Goal: the share of Th replaced by Sc where Th (fcc)'s volume per atom comes to 31.791 Å³, within 0.300 Å³. Calculations are done with r2SCAN+rVV10 in VASP. The available settings are 0, 25, 50, 75 and 100 %, and no others.

At 100 %, the first run gives 24.890 Å³. The first run sat at an end of the range. Its value was too low. So only the settings on one side are left. We try 50 % next and get 28.268 Å³.

The direction was right, but the step was too short. So we go on to 25 %. The result is 30.394 Å³. A straight line through the last two runs reaches the target at about 9 %. The nearest available setting is 0 %. It gives 31.678 Å³. This is within the tolerance. The search ends.